The target is a mean nearest-neighbour distance of 2.24 Å, with a tolerance of 0.02 Å, among 12 crystals that contain nitrogen. Each candidate is calculated in turn with PBE in VASP.

For each candidate, the table gives the mean atomic mass, which is known beforehand.

| candidate | mean atomic mass (u) |
|---|---|
| Sc3BN4 (Cmc2_1) | 25 |
| InBi2N3 (I4/mmm) | 96 |
| TiNbWN3 (Imm2) | 61 |
| TiMo2N3 (P-3m1) | 47 |
| AlIn5As3N3 (Cm) | 72 |
| Al2B4P5N (Cm) | 22 |
| Zr2Hf2NbN5 (I4/mmm) | 70 |
| Ga3InN4 (R3m) | 48 |
| TaSbN2O (Fmmm) | 69 |
| CdSnN2 (P3m1) | 65 |
| Si2GeSn2CN8 (Pm) | 35 |
| ZrZn4Si2GeN8 (P1) | 37 |

The choice of candidates follows a pattern seen in earlier results for crystals that contain nitrogen: a higher mean atomic mass mostly comes with a larger mean nearest-neighbour distance.

First in line is Si2GeSn2CN8, with a mean nearest-neighbour distance of 1.72 Å.

The result falls short of the target. Moving to a higher mean atomic mass, the next candidate is InBi2N3 (96 u), which gives 2.27 Å.

With the result too high, Zr2Hf2NbN5 follows, having a lower mean atomic mass of 70 u. It gives 2.25 Å.

The search ends here, since this crystal meets the target of 2.24 Å.